Finding the biaxial strain in the (001) plane at which the mean nearest-neighbour distance of SnO2 (rutile) is 2.0607 Å, within 0.0010 Å, took several rigid-ion Morse calculations in LAMMPS, which I describe below. The settings open to us are 0, +1, +2 and +3 %, and no other values can be run.

The first setting was 0 %, with a result of 2.0393 Å. Since the value was too low and stretching a crystal usually moves its atoms apart, the sensible next step was +1 %. It gave 2.0603 Å. Since this lies within the tolerance, the search was complete after two runs.